Which of 10 crystals that contain boron has a volume per atom of 9.998 Å³, within 0.400 Å³? To answer this, we calculate the volume per atom of one candidate after another with r2SCAN in VASP. The known values of the mean atomic mass for the candidates are given in the following table.

| candidate | structure | mean atomic mass (u) |
|---|---|---|
| GaB2Sb2As | Imm2 | 68.30 |
| InBBi2 | R3m | 135.90 |
| ScCo3B2 | P6/mmm | 40.56 |
| LaRh3B | Pm-3m | 91.69 |
| B3AsN2 | P3m1 | 22.56 |
| GaInBN3 | P3m1 | 39.56 |
| Al3GaB2N6 | P31m | 21.36 |
| Al3InBP5 | Cm | 36.14 |
| InB2SbP2 | P3m1 | 53.36 |
| TiVB2 | C2/m | 30.11 |

Among crystals that contain boron, a higher mean atomic mass has mostly gone together with a larger volume per atom in earlier results. We use this tendency to choose among the candidates.

For B3AsN2, the first candidate, the volume per atom is found to be 8.337 Å³. This is too low, so a crystal with a higher mean atomic mass is taken next: Al3InBP5, with a mean atomic mass of 36.14 u. It gives 19.405 Å³. Since the value is too high, the next candidate should have a lower mean atomic mass. We choose TiVB2 (30.11 u), which gives 9.757 Å³. The result matches the target of 9.998 Å³ within the tolerance, so this is the crystal we were looking for.